Here is our question. At which biaxial strain in its plane does the electron affinity of MnBi2Te4 (single layer) reach 4.32 eV, within 0.02 eV? We answer it with PBE calculations in GPAW. Only the following settings can be chosen for a run: 0, +1, +2 and +3 %.

First we try 0 %. We obtain 4.03 eV. A result that is too low at the outermost setting leaves only one direction open. The subsequent run therefore used +1 %, for which the value was 4.18 eV. From the last two runs, a linear estimate gives about +1.9 %. The nearest available setting is +2 %. It yields 4.32 eV. This value lies within the tolerance. The search ends after three runs.

Here are all the runs from this text, one per row, in the order they were made.

```
strain (%),electron affinity (eV)
0,4.03
1,4.18
2,4.32
```